Which of 11 crystals of space group P4/mmm has a density of states near the Fermi level of 0.250 states/eV per atom, within 0.030 states/eV per atom? To answer this, I calculated the density of states near the Fermi level of one candidate after another with PBE in SIESTA. The crystal structures had been relaxed with r2SCAN before these calculations. The mean atomic mass of each candidate is already known and is listed in the following table.

| candidate | mean atomic mass (u) |
|---|---|
| PtRhW6 | 175.1 |
| TiTaRu2 | 107.7 |
| TaWC2 | 97.2 |
| Sr2TiNbO6 | 41.2 |
| TiTaSi2 | 71.2 |
| Al3Cu2Pt | 67.2 |
| BaCaNb2O6 | 45.9 |
| Ba2TaBiO6 | 76.1 |
| PtRhMo6 | 109.2 |
| BaYCu2O5 | 48.1 |
| SrNb2PbO6 | 57.7 |

I picked the next candidate using a trend seen in earlier results for crystals of space group P4/mmm, where those with a higher mean atomic mass mostly also have a higher density of states near the Fermi level. Starting with PtRhMo6, I obtain 0.963 states/eV per atom. The value is above the target. Moving to a lower mean atomic mass, I calculated Sr2TiNbO6, whose mean atomic mass is 41.2 u, and found 0.194 states/eV per atom. The last two results, joined by a straight line, point to a mean atomic mass of about 46.2 u. Among those left, BaCaNb2O6 is closest, at 45.9 u. It yields 0.241 states/eV per atom. BaCaNb2O6 meets the target with 0.241 states/eV per atom, after three runs.